**The density across crystals that contain lanthanum and the choice of a candidate**

Which of 12 crystals that contain lanthanum has a density of 5.77 g/cm³, to within 0.10 g/cm³? To answer this, the density is calculated candidate by candidate with BLYP, using SIESTA 5.4.2. For every candidate the mean atomic mass is known in advance, and it is given in the table below.

| candidate | structure | mean atomic mass (u) |
|---|---|---|
| NaLaHf2O6 | I-42m | 61 |
| La2ZnAg | P4/mmm | 113 |
| LaTaO4 | P2/c | 64 |
| LaSc3N4 | Cmmm | 41 |
| La2ZnAu | P4/mmm | 135 |
| SrLa2O4 | Cmcm | 61 |
| Ba2LaNbO6 | Fm-3m | 60 |
| La3Ir2 | R-3 | 160 |
| Ca2LaNbO6 | P4/mmm | 41 |
| La2ZnPd | P4/mmm | 112 |
| La3Co2 | R-3 | 107 |
| La2ZnPt | P4/mmm | 135 |

In earlier results for crystals that contain lanthanum, those with a higher mean atomic mass have mostly shown a higher density too, and the selection of candidates relies on this.

For LaTaO4, with which the search opens, the result is 7.29 g/cm³. This is too high, so the next candidate should have a lower mean atomic mass. We choose LaSc3N4, whose mean atomic mass is 41 u, and obtain 4.95 g/cm³. To raise the value toward the target, a crystal with a higher mean atomic mass is chosen next: NaLaHf2O6, at 61 u, which gives 7.30 g/cm³. The result is above the target, so we continue with Ba2LaNbO6, a candidate with a lower mean atomic mass (60 u), and obtain 5.77 g/cm³. That agrees with the target of 5.77 g/cm³ closely enough, so this is the crystal in question, and the search stops.